**Searching crystals that contain indium for a wanted band gap**

We have 12 crystals that contain indium. We want one with a band gap of 0.902 eV, give or take 0.060 eV. Each candidate is calculated separately with LDA in CP2K. Earlier calculations already give the volume per atom for each candidate. The table shows them.

| candidate | volume per atom (Å³) |
|---|---|
| Ga3InAsN3 (P3m1) | 14.628 |
| AlInS3 (R32) | 19.084 |
| In4SbAs2P (Pmm2) | 28.336 |
| In3SbAs2 (Cm) | 29.594 |
| YAl2InN4 (P-42m) | 12.985 |
| YScInN3 (Pmmm) | 12.450 |
| YScIn2N4 (Cm) | 12.405 |
| In5BP6 (Cm) | 22.016 |
| InN (wurtzite) | 15.270 |
| GaIn4As5 (Imm2) | 26.497 |
| In2O3 (Pbcn) | 12.173 |
| AlIn2P3 (I-4m2) | 23.124 |

Here is a rule of thumb for crystals that contain indium. When the volume per atom is larger, the band gap is mostly smaller. Earlier results support this, and we use it to choose. We calculate YScInN3 first and get 0.660 eV. Below target. We go to In2O3, with its smaller volume per atom of 12.173 Å³, and get 0.912 eV. That is close enough to the target. This crystal is the one, and it took two runs to find.